The pressure at which the lattice parameter b of GaB5P2N4 (Amm2) attains 2.8011 Å, to within 0.0010 Å, is to be determined. For this purpose, calculations are carried out with PBE+D3(BJ) using VASP. The settings open to calculation are restricted to 0, 1.5, 3 and 4.5 GPa.

The first run, at 3 GPa, gives 2.8071 Å. The value obtained so far is too high. Since pressure usually shortens the lattice parameters, the next run is made at 4.5 GPa, which gives 2.8012 Å. Since this falls within the tolerance, the search is complete, two runs having been made.